## Adjusting the pressure until WC (WC type) has the required volume per atom

The question is which pressure gives WC (WC type) a volume per atom of 10.160 Å³, to within 0.009 Å³. I answered it with PBEsol calculations in the unnamed plane-wave code. Runs are only available at 0, 2.5, 5 and 7.5 GPa.

I started at 0 GPa and got 10.285 Å³. The value is too high, and since pressure lowers the volume per atom, the next run uses 2.5 GPa. It gives 10.223 Å³. A straight line through the last two runs reaches the target at about 5.0 GPa. The nearest available setting is 5 GPa, which gives 10.163 Å³. That meets the target of 10.160 Å³ within the tolerance, so no further runs are needed.